I want to find the biaxial strain in the (001) plane at which TiO2 (rutile) has a density of 4.29 g/cm³, within 0.02 g/cm³. For this, I run Buckingham calculations in LAMMPS 22 Jul 2025. I can run the calculations only at the following settings: -3, -1.5, 0, +1.5 and +3 %.

I begin with a run at 0 % and obtain 4.37 g/cm³. The last run left the value too high. Given that stretching a crystal usually lowers its density, the next setting should be +1.5 %. With it I get 4.28 g/cm³. The result lies within the tolerance. I end the search after two runs. Interpolating the results, exactly 4.29 g/cm³ corresponds to about +1.33 %.